For InN (wurtzite), the question is which biaxial strain in the (11-20) plane brings the density to 7.075 g/cm³, within 0.010 g/cm³. Runs with PBEsol in VASP settle it. We are restricted to the settings -3.6, -2.4, -1.2 and 0 %, since these are the only ones for which calculations can be run.

The first run, at 0 %, gives 6.901 g/cm³.

The value so far is too low. Since stretching a crystal usually lowers its density, the next setting lies on the side that corrects this, and it is -2.4 %. It gives 7.077 g/cm³.

This lies within the tolerance of the target, so the search ends after two runs.

An interpolation between the runs places the exact value of 7.075 g/cm³ at about -2.37 %.